# Control of density in Al5Ga3Sb4As4 (Cm) by share of Ga replaced by In

At what share of Ga replaced by In does the density of Al5Ga3Sb4As4 (Cm) reach 4.623 g/cm³, within 0.008 g/cm³? Calculations with PBEsol in the unnamed code are used to answer this. The available settings are limited to 0, 33.3, 66.7 and 100 %.

A first calculation at 33.3 % gives 4.518 g/cm³. This is too low, and one run does not show in which direction to go, so a second run is made at 100 %. It gives 4.625 g/cm³. With this result inside the tolerance, the search is complete after two runs.